Following the density of states near the Fermi level of Co7Rh3 (P3m1) as the biaxial strain in the (0001) plane changes, up to the target value

We want the biaxial strain in the (0001) plane at which Co7Rh3 (P3m1) has a density of states near the Fermi level of 1.033 states/eV per atom, give or take 0.002 states/eV per atom. To find it we run PBEsol calculations with FLEUR. We're limited here, because the only settings available for a run are -2, -1, 0, +1 and +2 %.

The first run is at 0 %, and it comes out at 1.051 states/eV per atom.

We're too high, and we need a second point to see the trend, so we run at +2 %. The result is 1.121 states/eV per atom.

That step went the wrong way, so the next run is at -1 % on the other side, giving 1.036 states/eV per atom.

The last step helped but fell short, so the next run is at -2 %, further along. It gives 1.032 states/eV per atom.

That is close enough, and with four runs made the search is finished.

Between the runs, an interpolation puts the exact value of 1.033 states/eV per atom at about -1.75 %.